The aim is to find the biaxial strain in the (0001) plane at which ReMoSe2S2 (P-6m2) has a density of states near the Fermi level of 0.418 states/eV per atom (tolerance 0.005 states/eV per atom). Calculations were run with PBE+D3(BJ) in VASP 6.6.1. The available settings are limited to -1, -0.5, 0, +0.5 and +1 %.

The search begins at 0 %, which yields 0.389 states/eV per atom. As the result falls short of the target and one run cannot indicate the way to go, a further calculation is done at -1 %, with a result of 0.339 states/eV per atom.

On a straight-line estimate the target falls at about +0.58 %, so the next run is at the nearest setting, +0.5 %. It gives 0.416 states/eV per atom. As this is close enough to the target of 0.418 states/eV per atom, no further runs were needed.